Screening crystals of space group Amm2 that contain oxygen for a target effective electron mass

The workflow calculates the effective electron mass of 10 crystals of space group Amm2 that contain oxygen, one at a time. It stops when a result lies within 0.03 mₑ of 0.56 mₑ. The calculations use PBE in VASP. The crystal structures were relaxed beforehand with PBEsol. Earlier calculations provide the starting data. The table lists the minimum direct gap for each candidate.

| candidate | minimum direct gap (eV) |
|---|---|
| Sr2NbSbO6 | 2.63 |
| BaSrHf2O6 | 3.08 |
| Sr2ZrHfO6 | 3.94 |
| Ba2TiSnO6 | 2.73 |
| ZrHf3O8 | 4.50 |
| MgZnCd2O4 | 0.46 |
| MgZn2CdO4 | 0.76 |
| NbSn2SbO6 | 1.31 |
| NbGe2SbO6 | 1.80 |
| Ba2TiPbO6 | 1.35 |

Earlier results cover crystals of space group Amm2 that contain oxygen. They show that a larger minimum direct gap mostly comes with a larger effective electron mass. The workflow uses this to pick candidates. The first calculation is for Ba2TiSnO6. The effective electron mass is 0.43 mₑ. The target is higher than this result. The next choice is BaSrHf2O6, whose minimum direct gap is larger, at 3.08 eV. It gives 0.58 mₑ. The sought crystal has been found. No further candidates are checked.